# Finding the biaxial strain in the (11-20) plane that gives a target in-plane stress for MgTe (wurtzite)

The aim is the biaxial strain in the (11-20) plane at which MgTe (wurtzite) has an in-plane stress of -0.921 GPa (tolerance 0.100 GPa). Runs were done with PET-MAD-S 1.6 in UPET. Only -2, -1, +1 and +2 % can be run, and nothing in between.

The initial calculation at -1 % gives -0.509 GPa. Current result: too high. More stretching needs more tensile stress, so the correction points one way, and -2 % is the next run. It gives -0.967 GPa. That is close enough to -0.921 GPa to be within the tolerance, so no further runs are needed.